We determine at what pressure the density of H3CF (P2_1/c) comes to 1.42 g/cm³ within a tolerance of 0.01 g/cm³. The calculations are carried out with r2SCAN+D3(BJ) in the unnamed code. The setup permits computations at 0, 0.5, 1 and 1.5 GPa, and no further settings are included in the series.

We begin at 0 GPa, where the calculation yields 1.28 g/cm³.

As the current result is too low and pressure raises the density, the search continues on the side this indicates, with 1 GPa. That run gives 1.42 g/cm³. Since this falls inside the tolerance, the search ends, after two runs in total.